The target is a minimum direct gap of 4.196 eV for GaAlN2 (P-4m2), with an accepted deviation of 0.006 eV. The required biaxial strain in the (001) plane is found from a series of HSE06@PBE calculations in GPAW 26.7.0. Relaxed structures from PBEsol served as input for the calculations reported here. Runs are restricted to the settings -1, -0.5, 0, +0.5 and +1 %.

The initial setting is 0 %, for which the calculation gives 4.167 eV.

As the value falls short of the target and the direction of change is not yet known, a further run at +1 % is carried out. It yields 4.111 eV.

A straight line through the last two runs reaches the target at about -0.52 %. The nearest available setting, -0.5 %, is used next and gives 4.195 eV.

This is within the tolerance around the target of 4.196 eV, and the search is ended after three runs.